The target is a band gap of 0.96 eV, with a tolerance of 0.08 eV. There are 12 crystals with the zinc-blende structure to choose from. Each band gap comes from an r2SCAN calculation in the unnamed code. Below is the mean atomic mass of each candidate, known before the search.

| candidate | mean atomic mass (u) |
|---|---|
| ZrC | 51.62 |
| SiC | 20.05 |
| AlP | 28.98 |
| ZnSe | 72.18 |
| AgCl | 71.66 |
| AgO | 61.93 |
| BBi | 109.89 |
| RuSe | 90.02 |
| AuBi | 202.97 |
| SbP | 76.37 |
| SrO | 51.81 |
| HgSe | 139.78 |

Among crystals with the zinc-blende structure, a higher mean atomic mass usually goes with a smaller band gap. The search uses this to pick the next candidate.

First, SiC is calculated. It gives 1.71 eV.

This lies above the target. Next is AgO, whose mean atomic mass is higher, at 61.93 u. Its result is 0.00 eV.

By a straight line through the last two results, the target lies near a mean atomic mass of 38.42 u. The next candidate is AlP, with 28.98 u. It gives 1.93 eV.

A linear estimate from the last two results points to a mean atomic mass near 45.54 u. The closest remaining candidate is ZrC (51.62 u). Its result is 1.01 eV.

This crystal reaches 0.96 eV within the tolerance. The search stops here.